A target volume per atom among crystals of space group Cmc2_1

We search 9 crystals of space group Cmc2_1 for a volume per atom of 25.5 Å³. The tolerance is 0.5 Å³. Candidates are calculated one at a time with PBE in the unnamed plane-wave code. For each candidate, the mean atomic mass is already known:

| candidate | mean atomic mass (u) |
|---|---|
| Cd3SeS2 | 80.1 |
| Al2InN3 | 35.1 |
| ZnCd2SeS2 | 72.2 |
| Mg2ZnS3 | 35.0 |
| ScGa2As3 | 68.2 |
| CaGe2N3 | 37.9 |
| Zn3Se2S | 64.4 |
| SnO | 67.4 |
| ScAl3N4 | 22.7 |

The trend holds within crystals of space group Cmc2_1. Earlier results link a higher mean atomic mass to a larger volume per atom in most cases. So the mean atomic mass guides the choice.

The search begins with ScAl3N4, which gives 11.5 Å³. We are below the target. We pick a crystal with a higher mean atomic mass. That is ZnCd2SeS2, with 72.2 u, and it gives 25.1 Å³. This crystal is the one sought. The search took two runs.